**Biaxial strain in the (10-10) plane required for a specified band gap in BN (wurtzite)**

For BN (wurtzite), the biaxial strain in the (10-10) plane is varied until the band gap equals 6.636 eV within 0.010 eV. Each run is a G0W0@PBE calculation in VASP. Before these calculations, all structures had been relaxed with PBEsol. The accessible settings are limited to -3.6, -2.4, -1.2 and 0 %.

The first run, at -3.6 %, gives 6.549 eV.

The first run used an end setting of the range and the result was too low. Only settings on one side remain. The next run uses -1.2 %, which gives 6.663 eV.

Since the target falls between the values at -3.6 % and -1.2 %, -2.4 % is chosen next. Result: 6.612 eV.

The results for the adjacent settings -2.4 % and -1.2 % enclose 6.636 eV, yet each lies outside the tolerance. The closest result belongs to -2.4 % and amounts to 6.612 eV. Joining the two results by a straight line gives an estimate of about -1.8 % for the target.